## Search for a target minimum direct gap among crystals that contain selenium

For 13 crystals that contain selenium, the question is which one reaches a minimum direct gap of 0.9 eV within 0.1 eV. One candidate after another is calculated with PBE+D3(BJ), using VASP. The following table lists the mean nearest-neighbour distance of each candidate, known from earlier calculations.

```
candidate,structure,mean nearest-neighbour distance (Å)
Cd3HgSe4,Pm,2.65
WMo3Se5S3,Pm,2.45
GaInSeS,Pm,2.49
Zn3Te2Se,P3m1,2.54
Mg8Se3S5,P3m1,2.46
SiSeS,P3m1,2.37
W2Se3S,P2_1/m,2.47
Sb3AsTe3Se3,R3m,2.89
Mo2TeSe2S,Cm,2.52
WMoSe4,Pmmn,2.53
AlAsSe2S2,P-4,2.29
LuAgTeSe,R3m,2.86
Mo2TeSe3,Pmc2_1,2.56
```

Earlier results for crystals that contain selenium show that those with a larger mean nearest-neighbour distance mostly have a smaller minimum direct gap, and this guides the choice.

1. The first candidate is Sb3AsTe3Se3, with a calculated minimum direct gap of 0.2 eV.
2. Since the result falls short of the target, the next candidate is Mo2TeSe3, with a smaller mean nearest-neighbour distance of 2.56 Å. Its result is 0.9 eV.

The search concludes with Mo2TeSe3, whose value of 0.9 eV meets the target.